### Finding a crystal with a chosen minimum direct gap among crystals of four elements

We search 10 crystals of four elements for a minimum direct gap of 4.54 eV, within 0.10 eV, calculating one candidate at a time with LDA in SIESTA. We don't relax the structures in these runs. That step uses PBEsol, a different method, and happens first.

We already know the mean atomic mass of every candidate, so we list it here:

| candidate | structure | mean atomic mass (u) |
|---|---|---|
| AlGaInAs3 | P3m1 | 72.7 |
| Sc2AlGaO6 | P-6m2 | 28.3 |
| Ti2Pt2SiGe | R3m | 97.8 |
| Sc3Al4GaO12 | R3 | 25.2 |
| HfSnPb2O6 | P4mm | 80.8 |
| ZrHfGe2O6 | Pmm2 | 51.1 |
| GaIn3Cu4O8 | P2/m | 49.8 |
| Mg2Zn4Te3S3 | P3m1 | 65.8 |
| Ca2Hf2S3O3 | Fmm2 | 58.1 |
| AlGaIn2O6 | P-6m2 | 42.2 |

Among crystals of four elements, a higher mean atomic mass mostly goes with a smaller minimum direct gap, judging by earlier results. That guides our choice here.

The first candidate is Ti2Pt2SiGe, which gives 1.19 eV. That lands too low. We choose AlGaIn2O6, which has a lower mean atomic mass of 42.2 u, and get 2.07 eV. Since we're below the target, we try Sc3Al4GaO12, with its lower mean atomic mass of 25.2 u. It gives 4.56 eV. Here we find it: this is the crystal we are after.